Screening of crystals of the WC type for a target Young's modulus

Among 11 crystals of the WC type, which one reaches a Young's modulus of 288.5 GPa within 6.0 GPa? SevenNet-0 calculations in SevenNet 0.13.0 test one candidate at a time.

The mean nearest-neighbour distance of each candidate is known from earlier calculations and is listed below.

| candidate | mean nearest-neighbour distance (Å) |
|---|---|
| NbC | 2.289 |
| TaC | 2.276 |
| CoW | 2.607 |
| CoRh | 2.574 |
| MoN | 2.191 |
| CoCu | 2.499 |
| CuIr | 2.654 |
| NiPd | 2.623 |
| RhW | 2.748 |
| CuRh | 2.650 |
| NbN | 2.247 |

For crystals of the WC type, earlier results link a larger mean nearest-neighbour distance to a lower Young's modulus in most cases. The choice of the next candidate follows this trend.

1. First comes CuRh. Its Young's modulus is 153.5 GPa.
2. The value is too low. With a smaller mean nearest-neighbour distance of 2.276 Å, TaC is next and gives 287.9 GPa.

This is the crystal that was looked for, and the search stops here.